## Finding the pressure that gives La2TiPbO6 (R-3) a chosen minimum direct gap

I want to find the pressure at which La2TiPbO6 (R-3) has a minimum direct gap of 2.09 eV, within 0.01 eV. For this I use PBE in VASP 6.6.1. For this question I work with the settings 0, 1.5, 3 and 4.5 GPa only, because those are the ones at which a run can be done.

At 0 GPa I obtain 2.23 eV. My first run used a setting at one end of the range, and the value came out too high. That leaves settings on one side only, so I try 3 GPa next, which gives 2.14 eV. The linear estimate from the last two runs is about 4.7 GPa. The nearest setting I can use is 4.5 GPa, and there I obtain 2.09 eV. That is within the tolerance, so I stop here.